The objective was a volume per atom of 15.3 Å³, within 0.6 Å³, from one of 12 crystals that contain hafnium. Candidates were calculated one after another in the unnamed plane-wave code with r2SCAN+D3(BJ). The mean atomic mass was known for each candidate in advance:

\begin{tabular}{lrr}
\hline
candidate & structure & mean atomic mass (u) \\
\hline
Zr3HfS8 & P-3m1 & 59.05 \\
Zr3HfS8 & P-4m2 & 59.05 \\
Zr3HfO8 & Cmmm & 48.35 \\
ZrHfSe6 & P-1 & 92.94 \\
Hf3Te2 & I4/mmm & 158.13 \\
HfO2 & I4\_1/amd & 70.16 \\
Hf2TeSe2S & P3m1 & 112.43 \\
HfNbCN & P2/m & 74.35 \\
HfTaTe2Se2 & Cm & 128.76 \\
HfO2 & P2\_1/c & 70.16 \\
HfO2 & CdI2 type & 70.16 \\
HfTi3Si4 & Pmmm & 54.30 \\
\hline
\end{tabular}

Among crystals that contain hafnium, earlier data showed mean atomic mass and volume per atom mostly rising together: a higher mean atomic mass usually meant a larger volume per atom. Candidates were picked accordingly. The search started with Zr3HfS8 (P-3m1), which gave 22.6 Å³. The value was above the target. Zr3HfO8 followed, with a lower mean atomic mass of 48.35 u, and yielded 12.7 Å³. A straight-line estimate through the two latest results pointed to a mean atomic mass near 51.16 u. Among the candidates left, HfTi3Si4 (54.30 u) was closest. Its result was 14.9 Å³. This crystal satisfied the criterion, and the search was closed.